The task is to find a crystal with a minimum direct gap of 5.2 eV, within 0.1 eV, among 9 crystals of three elements. Calculations run one by one with MS2 in GPAW. Geometry relaxation was done separately, using PBEsol.

The mean atomic mass is already known for every candidate:

| candidate | structure | mean atomic mass (u) |
|---|---|---|
| RbAu3Se2 | P-3m1 | 139 |
| ScAlO3 | R3c | 24 |
| K2TiCl6 | Fm-3m | 38 |
| LiBeAs | P4/nmm | 30 |
| Ga2HgSe4 | I-4 | 94 |
| KPbBr3 | cubic perovskite | 97 |
| TaNbO5 | Pmm2 | 51 |
| SiGeO4 | I-4 | 27 |
| CdZnS2 | P-4m2 | 60 |

Earlier results for crystals of three elements show a trend. Those with a higher mean atomic mass mostly have a smaller minimum direct gap. This guides the choice of the next candidate.

1. First: ScAlO3. Result: 5.4 eV.
2. The value is too high, so the search moves to a higher mean atomic mass. LiBeAs has 30 u, and its result is 1.6 eV.
3. Too low. So the next pick has a lower mean atomic mass. SiGeO4, with 27 u, gives 5.3 eV.

The target was 5.2 eV. This crystal meets it. No further candidates are needed.